A target minimum direct gap among crystals that contain magnesium

Which of 8 crystals that contain magnesium has a minimum direct gap of 3.29 eV, within 0.20 eV, is determined by calculating the minimum direct gap for one candidate at a time with LDA in Elk. Structural relaxation had been carried out separately, with PBE, prior to these calculations. For every candidate, the mean atomic mass is available in advance, as listed here.

```
candidate                  mean atomic mass (u)
RbMgF3 (cubic perovskite)                    33
Ca3MgF8 (Cmmm)                               25
MgS (rock salt)                              28
MgCdSe2 (P3m1)                               74
SrMg2N2 (P-3m1)                              33
BaMgSe2 (R-3m)                               80
Mg2Zn2SeS3 (P3m1)                            44
MgSnO3 (cubic perovskite)                    38
```

For crystals that contain magnesium, earlier results indicate that the minimum direct gap is mostly smaller where the mean atomic mass is higher. Candidates are chosen accordingly. Calculation of the first candidate, Ca3MgF8, yields 6.19 eV. With the result too high, Mg2Zn2SeS3 is calculated next, as its mean atomic mass of 44 u is higher. The value obtained is 1.53 eV. The last two results, joined by a straight line, point to a mean atomic mass of about 37 u. The candidate MgSnO3, with 38 u, lies closest and gives 1.84 eV. As the last value lies below the target, MgS, with a lower mean atomic mass of 28 u, follows. It yields 3.39 eV. This crystal is therefore the one sought, and the search ends after four runs.